This section looks for a crystal among 15 crystals that contain lanthanum whose density of states near the Fermi level is 0.516 states/eV per atom, within 0.020 states/eV per atom. Candidates are calculated one after another with PBE in SIESTA 5.4.2. These calculations start from structures that had already been relaxed with PBEsol. The following table lists the known mean atomic mass of each candidate.

```
candidate           mean atomic mass (u)
La2ScTiO6 (P4/mmm)                  46.7
LaFe2BiO6 (R32)                     55.6
LaMn2Ge2 (I4/mmm)                   78.8
La2YTiO6 (P3m1)                     51.1
LaNi2Si2 (I4/mmm)                   62.5
NaLaTaFeO6 (F-43m)                  49.5
LaPt2Si (R-3m)                     139.3
La3Si7 (Cmmm)                       61.3
La2AlRuO6 (I4/m)                    50.2
LaZnNi (P-62m)                      87.7
La3Pb7 (Cmmm)                      186.7
La2CCl (R-3m)                       81.3
RbLaGe2O6 (P4/mmm)                  46.6
LaMg2Mn (P4/mmm)                    60.6
La2MgNi2 (P4/mbm)                   83.9
```

For crystals that contain lanthanum, earlier results suggest that the density of states near the Fermi level is mostly higher where the mean atomic mass is higher. Candidates are chosen with this in mind.

A first calculation for La2ScTiO6 yields a density of states near the Fermi level of 0.411 states/eV per atom. With the result too low, LaNi2Si2 follows, having a higher mean atomic mass of 62.5 u. It gives 0.763 states/eV per atom. A straight line through the last two results puts the target at a mean atomic mass of about 51.4 u. Of the remaining candidates, La2YTiO6 comes nearest (51.1 u), and it gives 0.235 states/eV per atom. The last two results, joined by a straight line, point to a mean atomic mass near 57.2 u. Next is LaFe2BiO6, whose mean atomic mass of 55.6 u is the closest remaining. The result is 0.525 states/eV per atom. That makes it the crystal sought, and the search stops after four runs.